This search runs through 10 crystals that contain titanium one by one. It stops at a mean nearest-neighbour distance of 2.49 Å, within 0.02 Å. All calculations use r2SCAN in the unnamed plane-wave code. The mean atomic mass of all candidates is already at hand:

| candidate | structure | mean atomic mass (u) |
|---|---|---|
| Ti3MoGe2 | P-3m1 | 64 |
| Ti3VSi2Ge2 | Pmmm | 49 |
| TiSi | Pnma | 38 |
| TiTaMo2Si4 | Pmm2 | 67 |
| TiN | R3m | 31 |
| Ti3Cu2Mo | P-3m1 | 61 |
| BaTiS3 | P4mm | 56 |
| SrTiO3 | I4/mcm | 37 |
| TiO2 | I4_1/amd | 27 |
| TiSe2 | rutile | 69 |

The choice is guided by earlier results for crystals that contain titanium. There, a higher mean atomic mass usually means a larger mean nearest-neighbour distance. Candidate one is TiO2. Result: 1.93 Å. The result falls short of the target. So the search moves to a higher mean atomic mass, picking Ti3Cu2Mo (61 u). The result is 2.66 Å. A straight line through the last two results points to a mean atomic mass of roughly 53 u. Among those left, BaTiS3 is nearest with 56 u. Its result is 2.54 Å. Linear estimate for the mean atomic mass: about 54 u. Nearest remaining candidate: Ti3VSi2Ge2, at 49 u. Result: 2.58 Å. Against expectation, Ti3VSi2Ge2 moved the result away from the target. The mean atomic mass does not explain everything. Since the value exceeds the target, the next candidate is TiSi, whose mean atomic mass is lower at 38 u. Its result is 2.48 Å. This is the crystal sought. The search ends.